Among 12 crystals of space group P-3m1 that contain tin, we look for a shear modulus of 10.1 GPa, allowing a tolerance of 2.0 GPa. The shear modulus is computed with SevenNet-0 in SevenNet, one candidate at a time. For each candidate, the mean nearest-neighbour distance from earlier calculations is given in the table below.

| candidate | mean nearest-neighbour distance (Å) |
|---|---|
| CuPdSn2 | 2.69 |
| CoNi2Sn6 | 2.69 |
| Cd2SnSe3 | 2.90 |
| NiAgSn2 | 2.66 |
| Ba3Ru2SnO9 | 2.22 |
| CuAu5Sn6 | 2.82 |
| CuAuSn2 | 2.72 |
| Sc9InSn2B3 | 2.52 |
| Ba3NbSn2O9 | 2.26 |
| K2Si2Sn2O7 | 1.92 |
| Ba3Ti2SnO9 | 2.19 |
| Cu5Au3Sn8 | 2.69 |

For crystals of space group P-3m1 that contain tin, earlier results indicate that the shear modulus is mostly lower when the mean nearest-neighbour distance is larger. The search makes use of this.

We start with CuPdSn2, which gives 15.4 GPa.

Because this is too high, the search moves to CuAuSn2, a crystal with a larger mean nearest-neighbour distance of 2.72 Å. Its result is 14.6 GPa.

The result lies above the target. Moving to a larger mean nearest-neighbour distance, we calculate CuAu5Sn6 (mean nearest-neighbour distance 2.82 Å) and find 9.6 GPa.

No further crystals need to be examined, since this one meets the target within the tolerance.